Among 11 crystals of four elements, one with an effective electron mass of 0.349 mₑ is sought, within 0.010 mₑ. The effective electron mass comes from GLLB-SC runs in GPAW, one candidate after the other. Atomic positions and cells were first relaxed with PBE.

Earlier calculations give the band gap of each candidate:

| candidate | structure | band gap (eV) |
|---|---|---|
| Be2Cd2TeSe3 | Pmm2 | 1.6 |
| ScGaIn2N4 | P3m1 | 1.7 |
| Zn2Cd2TeSe3 | Pmm2 | 1.0 |
| Si2Ge3PbN8 | Pm | 2.4 |
| K4BeAsP | R3m | 3.2 |
| KScSn2O6 | Pmm2 | 3.6 |
| Si8GeSnC10 | C222 | 2.4 |
| ZnCdBi4S8 | I-4 | 2.3 |
| MgZnPbS3 | Imm2 | 1.4 |
| Ba2ZrTiO6 | Amm2 | 5.1 |
| Cd3HgSe2S2 | Pm | 1.0 |

Earlier results for crystals of four elements suggest that a larger band gap usually comes with a larger effective electron mass. The search uses this.

1. The first candidate is Be2Cd2TeSe3, with an effective electron mass of 0.162 mₑ.
2. Too low. Next comes Si2Ge3PbN8, with a larger band gap of 2.4 eV. Result: 0.347 mₑ.

The result lies within the tolerance, so this is the crystal being sought.